Reaching a chosen mean nearest-neighbour distance in RuO2 (rutile) by adjusting the pressure

We determine the pressure at which the mean nearest-neighbour distance of RuO2 (rutile) reaches 1.9268 Å within 0.0007 Å, using PET-MAD-S 1.6 calculations in UPET 0.3.1. Runs are available at 0, 1.5, 3 and 4.5 GPa and at no intermediate values.

At 0 GPa, the initial calculation yields 1.9414 Å. Physical reasoning sets the next step: pressure usually brings the atoms closer together. As the value is too high, the search continues at 1.5 GPa and obtains 1.9365 Å. A straight line through the last two runs reaches the target near 4.5 GPa. The nearest available setting, 4.5 GPa, gives 1.9272 Å. Since this matches the target of 1.9268 Å within the tolerance, no further runs are needed.